**How we set the Young's modulus of Pd (fcc) by changing the share of Pd replaced by Ru**

We wanted to find the share of Pd replaced by Ru at which Pd (fcc) had a Young's modulus of 521.8 GPa, give or take 20.0 GPa. For that we ran PET-OMAD-S in UPET 0.3.1. Only the settings 0, 25, 50, 75 and 100 % are admissible for the calculations.

Our first try was at 25 %, which came out at 259.4 GPa. That was too low, and from one run we could not tell which way to move, so we ran a second one at 50 %. It gave 329.5 GPa.

The direction was right, but we had not gone far enough. We continued to 75 %, which came out at 423.4 GPa. That step went the right way but not far enough, so we went further, to 100 %. It gave 508.0 GPa. This was close enough to 521.8 GPa, so no further runs were needed.